### Matching a set value of basal-plane Drude plasma energy in a screen of crystals that contain copper

The aim was to identify, among 12 crystals that contain copper, a crystal whose basal-plane Drude plasma energy equals 4.16 eV to within 0.10 eV. Calculations at the r2SCAN level were run with the unnamed plane-wave code for one candidate at a time. The Fermi velocity of each candidate is known from earlier calculations and is listed below.

\begin{tabular}{lr}
\hline
candidate & mean Fermi velocity (×10⁵ m/s) \\
\hline
CuRuW2 (I4/mmm) & 3.6 \\
Cu2Rh (CdI2 type) & 3.8 \\
CuAgRhIr (P3m1) & 4.0 \\
InCuPd2 (P-6m2) & 7.0 \\
CuRuMo2 (P4mm) & 2.7 \\
Cu2Pd (I4/mmm) & 9.1 \\
AlCuRu2 (I-4m2) & 2.7 \\
Nb2CuRu (P4/mmm) & 3.2 \\
CaCuO2 (P4/mmm) & 6.8 \\
Cu2Pt (CdI2 type) & 8.8 \\
Cu2AgRh (P4/mmm) & 4.8 \\
AlNiCu2 (P4/mmm) & 5.8 \\
\hline
\end{tabular}

The selection is guided by earlier results for crystals that contain copper, in which a higher Fermi velocity mostly went with a higher basal-plane Drude plasma energy. The first candidate was Cu2Rh, for which a basal-plane Drude plasma energy of 7.01 eV was obtained. The value exceeds the target. Accordingly, CuRuMo2, whose Fermi velocity is lower at 2.7 ×10⁵ m/s, was calculated next and yielded 4.10 eV. For CuRuMo2, 4.10 eV was obtained, which lies within the tolerance. The search was thus completed after two runs.